## Tuning the volume per atom of Hf3CN2 (P6_322) by biaxial strain in the (0001) plane

We want the biaxial strain in the (0001) plane at which Hf3CN2 (P6_322) has a volume per atom of 11.903 Å³, to within 0.020 Å³. The runs below use PBEsol in SIESTA. Only the settings 0, +0.8, +1.6 and +2.4 % can be used here, so any value in between has to be judged from these runs.

At 0 %, the result is 11.745 Å³. At this point the result is too low. It is known that stretching a crystal usually gives it more volume. Following that, the next run uses +0.8 %, and the value there is 11.899 Å³. That result is close enough to the target, and the search ends.